**Tuning of the volume per atom of InN (wurtzite) by pressure**

At which pressure does the volume per atom of InN (wurtzite) come to 15.487 Å³, within 0.030 Å³? This is answered by TPSS calculations carried out in VASP. Calculations can be carried out only at 0, 1.5, 3 and 4.5 GPa.

Starting at 0 GPa, the result is 15.996 Å³.

It is known that pressure lowers the volume per atom. With the current value too high, 3 GPa was therefore chosen next, and 15.647 Å³ was obtained.

The linear estimate based on the last two runs is 4.4 GPa. Taking the nearest available setting, 4.5 GPa, yields 15.486 Å³.

With 15.486 Å³ at 4.5 GPa, the 15.487 Å³ target is reached after three runs.